Here the question is which of 13 crystals that contain lanthanum has a formation energy of -2.670 eV/atom, within 0.100 eV/atom. To answer it, I calculate the formation energy with SevenNet-0 in SevenNet, one crystal at a time. Earlier calculations give the volume per atom of each candidate, listed in the table below.

```
candidate	volume per atom (Å³)
RbLaO2 (R-3m)	20.0
LaY3Al4O12 (Im-3m)	10.5
SrLa2Sn3O9 (P-3m1)	15.2
La3ScO6 (R-3)	16.7
La2ScTiO6 (R-3)	13.0
La2TiPbO6 (R-3)	15.4
La2GaNi2As (Imm2)	21.3
LaInO (P4/nmm)	24.0
LaAlO3 (I4/mcm)	11.1
KLaO2 (P6_3/mmc)	22.3
LaMgGa (P-62m)	25.6
La2HfPbO6 (R-3)	16.5
LaAl2BiO6 (P4/mmm)	10.9
```

Earlier results for crystals that contain lanthanum show that those with a larger volume per atom mostly have a higher formation energy. I use this to guide my choice.

I start with LaMgGa, whose formation energy comes out as -0.488 eV/atom. That is too high, so I turn to a crystal with a smaller volume per atom: La2ScTiO6, whose volume per atom is 13.0 Å³. It gives -3.380 eV/atom. A straight line through the last two results puts the target at a volume per atom of about 16.1 Å³. Of the crystals left, La2HfPbO6 comes nearest, with 16.5 Å³, and it gives -2.978 eV/atom. If I draw a straight line through the last two results, the target falls at a volume per atom of about 19.2 Å³. The closest remaining candidate is RbLaO2, at 20.0 Å³, and it yields -2.659 eV/atom. That matches the target of -2.670 eV/atom, and I stop after four runs.